Calculations with PBEsol in VASP are used to find the strain along [001] under uniaxial stress at which the magnetocrystalline anisotropy per volume of LaMnGe (P4/nmm) equals 1.564 MJ/m³ to within 0.010 MJ/m³. Only the settings -2, -1, 0, +1 and +2 % were available for the runs.

First, 0 % is tried, giving 1.677 MJ/m³.

This is too high, and a single run does not show which way to go, so a second run is made at −2 %. It gives 1.810 MJ/m³.

Linear estimation from the last two runs gives about +1.7 %. Of the available settings, +2 % lies nearest, and it yields 1.562 MJ/m³.

Here the tolerance is met, and the search stops after three runs in total.

For reference, every run discussed in this section is collected in the following table in chronological order.

| strain (%) | magnetic anisotropy per volume, positive for an easy axis (MJ/m³) |
|---|---|
| 0 | 1.677 |
| −2 | 1.810 |
| 2 | 1.562 |